This search looks for the biaxial strain in the (0001) plane at which the minimum direct gap of CdS (wurtzite) comes to 2.15 eV, to within 0.01 eV. HSE06 calculations, run in VASP. Geometry came from a prior r2SCAN relaxation. The available settings are 0, +1.5, +3 and +4.5 %, and no others can be run.

The starting run, at 0 %, yields 2.21 eV.

Too high on the first run, which already used an extreme setting. The search can only continue on the opposite side. +3 % gives 2.08 eV.

Straight-line estimate: +1.4 %. Next run at +1.5 %, the nearest available, returns 2.16 eV.

This result is close enough to 2.15 eV, and the search ends.

Below is each run from this entry, listed in the order it was made.

| strain (%) | minimum direct gap (eV) |
|---|---|
| 0 | 2.21 |
| 3 | 2.08 |
| 1.5 | 2.16 |